For NiSe (rock salt), the biaxial strain in the (001) plane giving a mean nearest-neighbour distance of 2.445 Å within 0.001 Å is sought by calculation (PBEsol, VASP 6.6.1). Runs can be set up at 0, +0.5, +1 and +1.5 %. Intermediate settings are not possible.

At 0 % the first run gives 2.451 Å.

The starting setting was the end of the available range, and its value was too high. The search can move in one direction only. Next: +0.5 %, giving 2.445 Å.

That meets the target 2.445 Å within tolerance. Search stopped after two runs.